Using r2SCAN+D3(BJ) in the unnamed plane-wave code, we calculate the maximum zone-centre phonon frequency without LO shift of 10 crystals that contain chlorine one by one until a value of 1437.81 cm⁻¹, within 50.00 cm⁻¹, is found.

The mean nearest-neighbour distance of each candidate is known from earlier calculations and is listed in the following table.

| candidate | mean nearest-neighbour distance (Å) |
|---|---|
| VClO (Pmmn) | 2.094 |
| C4S3Cl4 (P-1) | 1.656 |
| KNa2Cl3 (Immm) | 2.804 |
| BiCl (C2/m) | 2.831 |
| ZnCdCl4 (C2/m) | 2.497 |
| MgCdCl4 (C2/m) | 2.534 |
| MgCl2 (CdI2 type) | 2.497 |
| C5Cl4 (P2_1/c) | 1.536 |
| As2H2C9S2Cl2 (P-1) | 1.455 |
| CdCl2 (R-3m) | 2.639 |

Among crystals that contain chlorine, a larger mean nearest-neighbour distance has mostly gone together with a lower maximum zone-centre phonon frequency without LO shift in earlier results, and the choice of candidates is guided by this.

1. For MgCdCl4, the first candidate, the maximum zone-centre phonon frequency without LO shift comes out as 301.46 cm⁻¹.
2. The value falls short of the target, so we turn to a smaller mean nearest-neighbour distance and calculate C4S3Cl4 (1.656 Å), which yields 1423.81 cm⁻¹.

This crystal matches the target of 1437.81 cm⁻¹ within the tolerance and is the one that was looked for.